Locating the share of Cd replaced by Hg at which YCd (CsCl type) reached the desired volume per atom

For YCd (CsCl type), the aim was to find the share of Cd replaced by Hg at which the volume per atom came to 24.975 Å³, to within 0.010 Å³. This was done by calculations with PBEsol, using GPAW. Only the settings 0, 25, 50 and 75 % were open to calculation.

The search began at 75 %, where the value came out at 24.761 Å³. The opening run sat at the limit of the available settings and fell short of the target. With every remaining setting lying on one side, 50 % followed and gave 24.827 Å³. Moving further in the same direction, to 25 %, gave 24.885 Å³, since the last step had not gone far enough.

The change had been in the right direction but too small. A run further on, at 0 %, gave 24.978 Å³. Since the value was within the tolerance, the search concluded, having required four runs in all. By interpolation between the runs, exactly 24.975 Å³ corresponded to about 0.8 %.

For reference, every run of this search is collected below in chronological order.

```
share replaced (%)  volume per atom (Å³)
75                                24.761
50                                24.827
25                                24.885
0                                 24.978
```